At which biaxial strain in the (001) plane does the in-plane stress of Ba2HfTiO6 (P4mm) reach 9.6 GPa, within 1.0 GPa? I answer this with PBEsol calculations in GPAW 26.7.0. I can run calculations only at the following settings: -3, -1.5, +1.5 and +3 %.

Run one, at +1.5 %: 5.0 GPa. Result so far: too low. It is known that more stretching needs more tensile stress, which points to +3 %. That run gives 9.3 GPa. This meets the target within the tolerance, which ends the search after two runs.